**Search among crystals with the cubic perovskite structure for a target shear modulus**

The question was which of 12 crystals with the cubic perovskite structure had a shear modulus of 118.3 GPa, within 4.0 GPa. It was answered by PBEsol calculations in Quantum ESPRESSO 7.5, one candidate after another. Values of the formation energy were available from earlier calculations for all candidates. They are collected in the table below.

```
candidate  formation energy (eV/atom)
RbMnF3                        -2.5486
RbPbBr3                       -1.3520
BaRuO3                        -1.8513
BaTiO3                        -3.2213
CsBaH3                        -0.3094
CsPbI3                        -1.1702
HfSnO3                        -2.4953
CsCaH3                        -0.4492
TlPbBr3                       -0.8554
CsCdH3                        -0.0641
AlGaO3                        -1.6223
PbTiO3                        -2.3776
```

For crystals with the cubic perovskite structure, earlier results indicated that the shear modulus is mostly lower where the formation energy is higher. This was used to pick candidates.

1. The search began with PbTiO3, whose shear modulus came out as 99.2 GPa.
2. The value fell short of the target, so the search moved to a lower formation energy, taking RbMnF3 (-2.5486 eV/atom). It gave 30.6 GPa.
3. Against expectation from the formation energy, the result for RbMnF3 moved away from the target. The search continued with other candidates. Being too low, this pointed to a crystal with a lower formation energy. The choice was BaTiO3, with -3.2213 eV/atom, and it gave 116.4 GPa.

This was the crystal that had been looked for, and the search ended after three runs.